**Searching among crystals of space group I4/mmm that contain fluorine for a prescribed elastic constant C44**

Among 9 crystals of space group I4/mmm that contain fluorine, we look for one whose elastic constant C44 comes to 34.18 GPa within 0.80 GPa, calculating the elastic constant C44 with PET-MAD-S 1.6 in UPET 0.3.1 for one candidate after another. For each of the candidates, the formation energy has been determined in previous calculations. The values are as follows.

| candidate | formation energy (eV/atom) |
|---|---|
| Na2Li3F5 | -3.05 |
| SrCa2F6 | -4.26 |
| Ca3Br4F2 | -2.83 |
| Rb2MgF4 | -3.39 |
| Na2MgF4 | -3.32 |
| K2MgF4 | -3.43 |
| K2ZnCl2F2 | -2.29 |
| Cu3Br4F2 | -0.85 |
| Zn3Br4F2 | -1.44 |

Earlier results for crystals of space group I4/mmm that contain fluorine show that those with a higher formation energy mostly have a lower elastic constant C44. This guides the choice among the candidates.

The search starts with K2ZnCl2F2, and the result is 7.74 GPa.

To raise the result, a crystal with a lower formation energy is chosen, namely SrCa2F6 at -4.26 eV/atom, and it yields 34.12 GPa.

That agrees with 34.18 GPa within the tolerance, so this crystal is the one we were looking for.